The task is to find which of 8 crystals of space group Amm2 has a band gap of 1.405 eV, within 0.060 eV. We calculate the band gap for one candidate at a time with MVS in VASP 6.6.1. Structure relaxation was done beforehand, using r2SCAN.

For every candidate, the mean atomic mass is known beforehand and listed here.

```json
[
  {"candidate": "Al2Ga2SbN3", "mean atomic mass (u)": 44.6},
  {"candidate": "ZrSi3C4", "mean atomic mass (u)": 27.9},
  {"candidate": "Al2Ga2SbP3", "mean atomic mass (u)": 51.0},
  {"candidate": "Al2Ga2SbAs3", "mean atomic mass (u)": 67.5},
  {"candidate": "WMoSi2Ge2", "mean atomic mass (u)": 80.2},
  {"candidate": "HfSi3C4", "mean atomic mass (u)": 38.8},
  {"candidate": "TiSi3C4", "mean atomic mass (u)": 22.5},
  {"candidate": "TaMoSi2Ge2", "mean atomic mass (u)": 79.7}
]
```

Among crystals of space group Amm2, a higher mean atomic mass mostly goes with a smaller band gap, according to earlier results. That helps us decide which candidate to try.

For Al2Ga2SbP3, the first crystal we try, the result is 1.022 eV. Too low. We pick HfSi3C4, whose mean atomic mass is lower at 38.8 u, and obtain 1.384 eV. That matches the target within the tolerance, and the search ends with this crystal.